On the choice of biaxial strain in the (0001) plane for a specified band gap in BN (P-6m2)

For BN (P-6m2), the biaxial strain in the (0001) plane is sought at which the band gap equals 6.06 eV within a tolerance of 0.01 eV. The calculations use G0W0@PBE in VASP. The crystal structures had previously been relaxed with rev-vdW-DF2. At settings other than -2.4, -1.6, -0.8 and 0 %, no runs could be done.

Starting at -1.6 %, one obtains 6.08 eV.

The value lies above the target. To establish the direction of change, a further run is made at -0.8 %, which yields 6.01 eV. No available setting meets the tolerance. The target of 6.06 eV lies between the results for the neighbouring settings -1.6 % and -0.8 %, of which -1.6 % comes closer, at 6.08 eV. A straight line through the two results reaches the target near -1.37 %.